# Using the pressure to reach a given lattice parameter c for CrCd2O4 (I4/mmm)

We look for the pressure that brings the lattice parameter c of CrCd2O4 (I4/mmm) to 12.04 Å, with a tolerance of 0.02 Å, using PBE calculations in VASP. The runs are restricted to 0, 5, 10 and 15 GPa, and no other settings can be used.

The first run, at 5 GPa, gives 12.18 Å. At this stage the value is too high. We know that pressure usually shortens the lattice parameters, so we move to 15 GPa and obtain 11.92 Å.

A straight line through the last two runs reaches the target at about 10.4 GPa. The nearest available setting is 10 GPa, which gives 12.04 Å. The target of 12.04 Å is met within the tolerance, and the search ends here.